The aim is to identify, among 10 crystals that contain scandium, a crystal whose minimum direct gap is 0.59 eV to within 0.09 eV. Candidates are calculated one after another with rev-vdW-DF2 using VASP.

The mean nearest-neighbour distance of each candidate is known from earlier calculations and is listed below.

| candidate | mean nearest-neighbour distance (Å) |
|---|---|
| Sc2Ge2Se5 (P-3m1) | 2.7205 |
| ScGe2SbSe5 (P3m1) | 2.7446 |
| ScB5N6 (P-62m) | 1.5110 |
| Sc2TeSe2 (R3m) | 2.7399 |
| Sc2GeSb2Te7 (P3m1) | 2.9380 |
| ScAlB2N4 (P3m1) | 1.7235 |
| ScTaPb2O6 (Pmm2) | 2.0637 |
| LaScO3 (cubic perovskite) | 2.1934 |
| ScGeSb3Te7 (P3m1) | 2.9779 |
| Sc2SeO2 (I4/mmm) | 2.2846 |

In earlier results for crystals that contain scandium, the minimum direct gap was mostly smaller when the mean nearest-neighbour distance was larger. This tendency is used to select among the candidates.

Sc2SeO2 is taken first. Its minimum direct gap comes out as 1.99 eV. To bring the result down, a crystal with a larger mean nearest-neighbour distance is chosen, namely ScGeSb3Te7 at 2.9779 Å, and it yields 0.45 eV. A straight line through the last two results puts the target at a mean nearest-neighbour distance of about 2.9149 Å. Of the remaining candidates, Sc2GeSb2Te7 comes nearest (2.9380 Å) and gives 0.52 eV. With this result the target of 0.59 eV is met within the tolerance, and this crystal is therefore the answer.